**Matching a required minimum direct gap within crystals of three elements**

Among 11 crystals of three elements, one with a minimum direct gap of 4.165 eV, within 0.100 eV, is sought. Calculations use rSCAN in GPAW, one candidate per run. The geometries used here come from an earlier relaxation with r2SCAN.

The table below gives the mean atomic mass of every candidate, which is known beforehand.

```
candidate,structure,mean atomic mass (u)
Li2HfN2,P-3m1,44
LiGaO2,P6_3/mmc,27
TaSbO5,Cmcm,55
CsPbBr3,cubic perovskite,116
Cd2TeSe,I-42d,108
TiSi2O6,C222,22
Tl2ICl,P4/mmm,143
NaScS2,R-3m,33
Pb2SeS,R-3m,131
AlBiO3,R3c,57
Al2BAs3,P3m1,48
```

Earlier results for crystals of three elements show that a higher mean atomic mass mostly goes with a smaller minimum direct gap. This guides the choice among crystals of three elements.

The search starts with Cd2TeSe, which gives 0.975 eV.

Since the value falls short of the target, TiSi2O6 is chosen next for its lower mean atomic mass of 22 u. Result: 4.710 eV.

By a linear estimate from the last two results, the target lies at a mean atomic mass near 35 u. NaScS2, at 33 u, is the closest remaining candidate and gives 2.801 eV.

Joining the last two results by a straight line gives a mean atomic mass of roughly 25 u for the target. The closest candidate left is LiGaO2, with 27 u. It gives 3.568 eV.

Search closed without a match. The results so far and the search rule place the wanted crystal at a mean atomic mass between 22 u and 27 u. None of the untried candidates falls in that interval. Closest result: TiSi2O6, at 4.710 eV.